Which of 13 crystals that contain magnesium had a shear modulus of 36 GPa, within 2 GPa? To find out, we calculated the shear modulus of one candidate at a time, using SevenNet-l3i5 in SevenNet. We began by looking up the mean nearest-neighbour distance of each candidate, which earlier calculations had already provided. These values are collected here.

| candidate | structure | mean nearest-neighbour distance (Å) |
|---|---|---|
| MgNi4Si | P-6m2 | 2.3524 |
| Sr3MgNb2O9 | P-3m1 | 2.1614 |
| Ca3MgO | Pm-3m | 2.7233 |
| LaMg7 | P4/mmm | 3.1861 |
| Mg2Al5 | I4/mmm | 2.8813 |
| MgMnCo2Ag2 | P2_1/m | 2.5144 |
| MgZnF4 | Cmmm | 2.0240 |
| MgZn7Cd2Te10 | Pm | 2.7054 |
| MgO | P6_3mc | 1.9965 |
| RbMg2BO3F2 | R32 | 1.7890 |
| LaLuMgGe2 | Cmmm | 2.8133 |
| MgScHC | P4/mmm | 2.1330 |
| Mg3CdCo2Te6 | Pm | 2.6661 |

Among crystals that contain magnesium, a larger mean nearest-neighbour distance had mostly gone together with a lower shear modulus in earlier results. This pattern helped us decide which candidate to try. We began with LaMg7 and obtained a shear modulus of 11 GPa. Too low. We moved to a crystal with a smaller mean nearest-neighbour distance and chose Ca3MgO, at 2.7233 Å. Its result was 20 GPa. Using a linear estimate from the last two results, we expected the target at a mean nearest-neighbour distance of about 1.9005 Å. Among the remaining candidates, MgO was nearest, at 1.9965 Å. It gave 47 GPa. The last two results defined a straight line, which met the target at a mean nearest-neighbour distance of about 2.2926 Å. We chose MgNi4Si (2.3524 Å) as the closest match and obtained 36 GPa. Its result fell within the tolerance of the target, and we ended the search after four runs.